The question here is at which share of P replaced by As the density of MoP2 (C2/m) reaches 7.9 g/cm³, within 0.1 g/cm³. We answer it with PET-MAD-S 1.6 calculations in UPET. We can run the calculation at 0, 25, 50, 75 and 100 %, and at no other setting.

The search begins at 50 %, with a result of 7.0 g/cm³.

Since the result is too low and the direction is not yet known, a second run follows at 0 %, giving 5.9 g/cm³.

Following a straight line through the last two runs leads to roughly 91 %. The closest available setting, 100 %, yields 7.9 g/cm³.

This meets the target of 7.9 g/cm³ within the tolerance, so no further runs are needed.